**A crystal with a target formation energy from a set of crystals that contain aluminium**

The aim is to find which of 13 crystals that contain aluminium has a formation energy of -1.3591 eV/atom, within 0.1000 eV/atom. The formation energy is calculated with LDA in the unnamed plane-wave code, one candidate at a time. The mean nearest-neighbour distance of each candidate is known from earlier calculations:

```
candidate          structure  mean nearest-neighbour distance (Å)
AlAu               CsCl type                                2.728
AlIn3P2N2                R3m                                2.134
AlInO3      cubic perovskite                                1.970
ScAl3Ga2N6              C2/m                                2.019
ScAlGa2O6                 R3                                1.906
AlCu                 WC type                                2.536
SrZrAl2O6              I-42m                                1.958
Sc2AlInN4               Pmmm                                2.133
CrAlWN3                  R32                                2.036
AlAgTe2                I-42d                                2.636
LaAlSnPbO6             F-43m                                2.062
GaAlAs2                P-4m2                                2.432
AlGa4In3P8               R3m                                2.370
```

In crystals that contain aluminium, earlier results link a larger mean nearest-neighbour distance mostly to a higher formation energy. This trend guides which candidate comes next.

AlGa4In3P8 comes first and gives -0.3260 eV/atom. Since the value exceeds the target, Sc2AlInN4 follows, with a smaller mean nearest-neighbour distance (2.133 Å) and a result of -1.4193 eV/atom. Sc2AlInN4 gives -1.4193 eV/atom and so meets the target, after two runs.